Among 10 point defects in crystals that contain selenium, which reaches a change in volume per atom of -0.9 % to within 0.1 %? Calculations with VASP at the PBE+D3(BJ) level, one crystal at a time, decide it.

Below are the distances to the site's neighbours of the candidates, as found in earlier calculations.

| candidate | crystal structure | defect | mean distance to neighbours (Å) |
|---|---|---|---|
| Sn2TeSeS2 | P3m1 | 25% As | 2.7523 |
| HfTaW2Se8 | P-6m2 | 12.5% P | 2.6412 |
| Ga2TeSe | P-6m2 | 25% As | 2.4590 |
| Hf4Te5Se3 | P3m1 | I-doped, cell of 36 atoms | 2.9650 |
| HfSnSe4 | P-3m1 | Cl-doped, cell of 24 atoms | 2.6800 |
| V2TeSeS2 | P3m1 | 25% Sc | 2.7741 |
| Pt2TeSe2S | Pm | 25% As | 2.5384 |
| VW3Se4S4 | P-6m2 | 8.33% I | 2.7480 |
| Hf2TiTe2Se4 | P3m1 | 12.5% Br | 2.7543 |
| WSe2 | P6_3/mmc | Nb-doped, cell of 24 atoms | 2.5646 |

Following earlier results for point defects in crystals that contain selenium, in which a larger distance to the site's neighbours mostly came with a larger change in volume per atom, the choice is made accordingly.

Starting with VW3Se4S4 with 8.33% I, the change in volume per atom comes out as 0.6 %. Too high. Next is Cl-doped HfSnSe4, with the smaller distance to the site's neighbours of 2.6800 Å, giving -0.9 %. The search ends with Cl-doped HfSnSe4: -0.9 %, after two runs.